### Selecting from films that contain strontium a crystal with a wanted ionisation energy

Find, among 13 films that contain strontium, one with an ionisation energy of 5.85 eV within 0.09 eV. Each candidate is calculated in turn with PBE in VASP. From earlier calculations, the candidates have the following values of mean nearest-neighbour distance.

| candidate | crystal structure | film | mean nearest-neighbour distance (Å) |
|---|---|---|---|
| SrCd2As2(0001) | P-3m1 | 22.0 Å | 2.82 |
| Sr2ZrHfO6(100) | I4/m | 8.7 Å | 2.13 |
| SrAuBi(11-20) | P6_3/mmc | 4.9 Å | 2.91 |
| SrCO3(110) | Pnma | 5.6 Å | 1.52 |
| SrCdGeTe4(100) | – | 13 Å, Te at the surface | 2.78 |
| Sr2HfTiO6(100) | I4/m | 8.5 Å | 2.06 |
| Sr2ZnWO6(010) | P2_1/c | 5.7 Å | 1.95 |
| SrCaTeS(11-20) | R3m | 6.6 Å | 2.91 |
| SrZn2Sb2(11-20) | P-3m1 | 9.1 Å | 2.81 |
| Sr2ZrTiO6(100) | I4/m | 5.7 Å | 2.03 |
| SrTiO3(100) | I4/mcm | 8.3 Å | 2.01 |
| SrCu2O3(100) | Cmmm | 8.0 Å | 2.00 |
| SrIn2P2(11-20) | P6_3/mmc | 4.1 Å | 2.60 |

Guide: in earlier results for films that contain strontium, the ionisation energy is mostly lower where the mean nearest-neighbour distance is larger. We start with SrIn2P2(11-20): 3.69 eV. Too low, so the next pick has a smaller mean nearest-neighbour distance: SrCO3(110), 1.52 Å, giving 5.83 eV. Its value matches 5.85 eV within the tolerance, so this is the crystal looked for.